For InBSb2 (P-4m2), which strain along [001] under uniaxial stress gives a mean nearest-neighbour distance of 2.4736 Å, within 0.0006 Å? Each run is an r2SCAN calculation in GPAW 26.7.0. The calculations can be done at -1.5, 0, +1.5 and +3 % and at no other setting.

At 0 %, the first run gives 2.4771 Å. Because stretching a crystal usually moves its atoms apart and the current value is too high, the next setting to try is -1.5 %. This yields 2.4737 Å. The tolerance is met. The search stops here.